At which biaxial strain in the (001) plane does the strain normal to the plane of TaTlO4 (Cmc2_1) come to 0.414 %, within 0.090 %? This is answered with calculations in GPAW, using PBE. The available settings are limited to -1.6, -0.8, +0.8 and +1.6 %.

The first setting tried is +1.6 %. The calculation gives -0.865 %. The last value was too low. It is known that a crystal that is stretched in a plane usually gets thinner across it. We therefore try -0.8 %. With this setting the result is 0.453 %. This value is close enough to 0.414 %. The search ends after two runs.